The target is a Fermi velocity of 3.2 ×10⁵ m/s, within 0.2 ×10⁵ m/s, among 12 crystals of two elements. The Fermi velocity is obtained for one candidate at a time from r2SCAN+SOC calculations in VASP. Prior to these calculations, all structures were relaxed with r2SCAN. The following table gives the mean atomic mass of every candidate, which is known in advance.

<table>
<tr><th>candidate</th><th>mean atomic mass (u)</th></tr>
<tr><td>NbSi2 (I4/mmm)</td><td>49.7</td></tr>
<tr><td>YGe (Cmcm)</td><td>80.8</td></tr>
<tr><td>NbW3 (Cmmm)</td><td>161.1</td></tr>
<tr><td>HfAu2 (I4/mmm)</td><td>190.8</td></tr>
<tr><td>YTe (rock salt)</td><td>108.3</td></tr>
<tr><td>YO (rock salt)</td><td>52.5</td></tr>
<tr><td>NiAs (NiAs type)</td><td>66.8</td></tr>
<tr><td>LaHg2 (P6/mmm)</td><td>180.0</td></tr>
<tr><td>LaIn (CsCl type)</td><td>126.9</td></tr>
<tr><td>NbN (rock salt)</td><td>53.5</td></tr>
<tr><td>Pt2Si (I4/mmm)</td><td>139.4</td></tr>
<tr><td>BAs (NiAs type)</td><td>42.9</td></tr>
</table>

Among crystals of two elements, a higher mean atomic mass has mostly gone with a lower Fermi velocity in earlier results, and the search makes use of this. For NbSi2, the first candidate, the calculated Fermi velocity is 7.3 ×10⁵ m/s. With the value too high, Pt2Si is chosen next for its higher mean atomic mass of 139.4 u. Its result is 9.9 ×10⁵ m/s. Against the rule of thumb, Pt2Si lies further from the target than the previous candidate. The mean atomic mass alone therefore does not determine the result, and the search proceeds. As the value exceeds the target, the next candidate is chosen with a higher mean atomic mass. This is HfAu2 (190.8 u), which yields 3.2 ×10⁵ m/s. Having reached the target after three runs, the search ends with this crystal.